Calculations with PBE in CP2K are made one candidate at a time, to find which of 8 crystals of space group Pm-3m that contain selenium has a band gap of 0.28 eV, within 0.07 eV. Before these calculations, the crystal structures had been relaxed with PBEsol. The table below lists the mean atomic mass of each candidate, known beforehand.

```
candidate	mean atomic mass (u)
Ca3GeSe4	64
Ba3GeSe4	100
Mn4Te3Se	85
GePb3Se4	126
Sr3GeSe4	81
Sr4Se3S	77
Sr4SeS3	66
Cs2HgSe	136
```

Guided by earlier results for crystals of space group Pm-3m that contain selenium, the search relies on the finding that those with a higher mean atomic mass mostly show a smaller band gap.

To begin, Sr4Se3S is calculated. Its band gap is 2.14 eV. Too high, then. Next is Cs2HgSe, whose mean atomic mass of 136 u is higher, and it yields 0.31 eV. That matches the target of 0.28 eV, so this crystal is the one sought.